**Which strain along [11-20] under uniaxial stress gives Ga3In5Se8 (P3m1) the band gap we want**

Here's the question. At what strain along [11-20] under uniaxial stress does the band gap of Ga3In5Se8 (P3m1) reach 0.888 eV, within 0.010 eV? We answer it with r2SCAN+D3(BJ) calculations in VASP 6.6.1. We can't pick any setting we like. We can run at -1, 0, +1 and +2 %, and only there.

At +1 %, the result is 0.813 eV. That's our starting point. We're below the target. Which way to move? One run can't say. So we try +2 %, and get 0.742 eV.

Put a straight line through those two points. The target sits at roughly -0.1 %. We run 0 %, the nearest setting, and get 0.882 eV. That is inside the tolerance. We end the search after three runs.